# Setting the strain along [0001] under uniaxial stress so that CrSi2 (P6_222) has the required mean nearest-neighbour distance

The mean nearest-neighbour distance of CrSi2 (P6_222) is to be brought to 2.487 Å, within 0.002 Å, by choosing the strain along [0001] under uniaxial stress. Each run is a PBEsol calculation in VASP 6.6.1. Calculations can only be run at the following settings: 0, +1, +2 and +3 %.

We start at 0 % and obtain 2.453 Å. At present the value is too low. It is known that stretching a crystal usually moves its atoms apart, so the search moves to +2 %. This gives 2.487 Å. That lies within the tolerance, and the search is complete after two runs.